We looked for the biaxial strain in the (10-10) plane at which CoNiSi4 (R-3m) has a mean nearest-neighbour distance of 2.309 Å, to within 0.001 Å, using PBE in VASP. Runs were only possible at 0, +1, +2 and +3 %.

We started at 0 %, which gave 2.301 Å. Because stretching a crystal usually moves its atoms apart and the last result was too low, the next setting followed directly: +2 %. Its run gave 2.315 Å. A linear estimate from the last two runs gave about +1.1 %. At +1 %, the nearest available setting, the result was 2.309 Å. That result met the target of 2.309 Å, and no further runs were made.

For reference, all runs are given below in the order in which they were performed.

\begin{tabular}{lr}
\hline
strain (\%) & mean nearest-neighbour distance (Å) \\
\hline
0 & 2.301 \\
2 & 2.315 \\
1 & 2.309 \\
\hline
\end{tabular}